### ZrSnPb2O6 (Amm2): pressure required for a target minimum direct gap

Search over the pressure for ZrSnPb2O6 (Amm2), target minimum direct gap 2.658 eV, tolerance 0.020 eV. Method PBEsol, program GPAW. Runs can be set up at 0, 3, 6 and 9 GPa. Intermediate settings are not possible.

Run 1, at 0 GPa, gives 2.347 eV. The starting setting was the end of the available range, and its value was too low. The search can move in one direction only. Next: 3 GPa, giving 2.514 eV.

From a linear estimate through the last two points, the target lies at about 5.6 GPa. The nearest setting available is 6 GPa, which gives 2.647 eV. The target was 2.658 eV, and this result is within tolerance. Done.